Search over biaxial strain in the (001) plane for a target density of Ta2NbSi6 (C222)

The aim is a density of 8.07 g/cm³ for Ta2NbSi6 (C222), within 0.03 g/cm³, and the biaxial strain in the (001) plane needed for it is determined by calculation (CHGNet 0.3.0, the chgnet package). Calculations can be carried out only at the following settings: -3, -1.5, 0, +1.5 and +3 %.

A first run was made at 0 %, giving 7.82 g/cm³. The value obtained so far is too low. Since stretching a crystal usually lowers its density, the next run is made with -1.5 %, which gives 7.94 g/cm³. A straight line through the last two runs reaches the target at about -3.1 %. The nearest available setting, -3 %, was run next and gave 8.07 g/cm³. The result lies within the tolerance of the target, and no further runs are made. In total, three runs were required.